Selecting from crystals of space group I-42d a crystal with a wanted median optical transition energy

Exercise: which of 11 crystals of space group I-42d has a median optical transition energy of 4.1 eV, within 0.1 eV? The median optical transition energy is calculated with r2SCAN in VASP, one candidate at a time.

Start from minimum direct gap, known for each candidate from earlier calculations.

\begin{tabular}{lr}
\hline
candidate & minimum direct gap (eV) \\
\hline
CuBSe2 & 1.719 \\
MgSiP2 & 1.620 \\
CdGeP2 & 1.237 \\
Zn2SiO4 & 3.472 \\
AlCuS2 & 2.296 \\
MgGeP2 & 1.736 \\
CdSiAs2 & 1.083 \\
InAgSe2 & 0.372 \\
MgPbP2 & 0.751 \\
AlAgSe2 & 1.777 \\
AgGaS2 & 1.540 \\
\hline
\end{tabular}

Guide: in earlier results for crystals of space group I-42d, the median optical transition energy is mostly higher where the minimum direct gap is larger.

1. Candidate 1 is AlCuS2, which gives 6.9 eV.
2. This is too high, so a crystal with a smaller minimum direct gap comes next: CdGeP2, with a minimum direct gap of 1.237 eV. It gives 4.1 eV.

This crystal meets the tolerance and ends the search.